Among 10 crystals of space group P3m1, we search for one whose Fermi velocity equals 2.3 ×10⁵ m/s to within 0.2 ×10⁵ m/s. Each candidate is calculated in turn with PBEsol in VASP 6.6.1.

For every candidate, the mean atomic mass is known in advance and is given in the following table.

```
candidate,mean atomic mass (u)
InBAs2,68.87
TaRuN2,77.51
CoCuPdSn,86.90
GaCuSeS,61.08
PdPtBiSb,158.06
InAgO2,63.67
Cu2AgAu,107.98
WMoSi,102.62
VMnPbAs,97.00
MoSnPbC,108.47
```

Among crystals of space group P3m1, a higher mean atomic mass has mostly gone together with a higher Fermi velocity in earlier results, and the search makes use of this.

1. The search starts with TaRuN2, whose Fermi velocity is found to be 5.5 ×10⁵ m/s.
2. Being above the target, this result leads us to GaCuSeS, which has a lower mean atomic mass of 61.08 u. The calculation returns 2.4 ×10⁵ m/s.

The search thus ends with this crystal, which matches the target of 2.3 ×10⁵ m/s within the tolerance. In total it took two runs.